## Reaching a chosen mean nearest-neighbour distance in AlGa3AsP3 (R3m) by adjusting biaxial strain in the (0001) plane

For AlGa3AsP3 (R3m), we search for the biaxial strain in the (0001) plane that yields a mean nearest-neighbour distance of 2.3717 Å, allowing a deviation of 0.0007 Å. Each trial is a calculation with PBEsol in VASP 6.6.1. The calculations, however, can only be carried out at 0, +1, +2 and +3 %, and at no other settings.

At 0 %, the initial run gives a value of 2.3670 Å.

The result up to this point is too low. It is known that stretching a crystal usually moves its atoms apart, so the setting has to be shifted accordingly, and with +2 % the calculation gives 2.3764 Å.

From the last two points, a straight line hits the target at about +1.0 %. Running at +1 %, as close as the settings allow, yields 2.3717 Å.

That is within the tolerance around the target of 2.3717 Å, which brings the search to an end.

The runs described above are gathered in the table that follows, arranged in the order in which they were performed.

| strain (%) | mean nearest-neighbour distance (Å) |
|---|---|
| 0 | 2.3670 |
| 2 | 2.3764 |
| 1 | 2.3717 |